# Mean nearest-neighbour distance of CuAu3 (Cu3Au type) as a function of biaxial strain in the (001) plane

This section finds, by EAM calculations in LAMMPS, the biaxial strain in the (001) plane at which the mean nearest-neighbour distance of CuAu3 (Cu3Au type) comes within 0.0005 Å of 2.8076 Å. Calculations are available only at 0, +0.5, +1 and +1.5 %.

Starting at 0 %, the value obtained is 2.8112 Å.

Run 1 was placed at a boundary setting and returned a value above the target. All remaining candidates lie on one side of it. The next run, at +0.5 %, returned 2.8075 Å.

This is within the tolerance of the target, and the search ends.

The setting for exactly 2.8076 Å, interpolated from the runs, is about +0.486 %.